## Finding the strain along [001] under uniaxial stress that gives SrCaO4 (I422) a target mean nearest-neighbour distance

This section searches for the strain along [001] under uniaxial stress at which SrCaO4 (I422) has a mean nearest-neighbour distance of 1.8533 Å, within 0.0008 Å. The runs use r2SCAN in the unnamed code. The data set covers -1.5, 0, +1.5 and +3 % and no intermediate settings.

A first calculation at -1.5 % yields 1.8377 Å. The value so far is too low. Since stretching a crystal usually moves its atoms apart, the next run uses +1.5 %, which gives 1.8477 Å.

The last two runs, joined by a straight line, point to about +3.2 %. The nearest setting available is +3 %, and it gives 1.8530 Å. This is within the tolerance, so the search ends here.

For reference, the runs described above appear in the following table in the sequence in which they were performed.

```
strain (%)  mean nearest-neighbour distance (Å)
-1.5                                     1.8377
1.5                                      1.8477
3                                        1.8530
```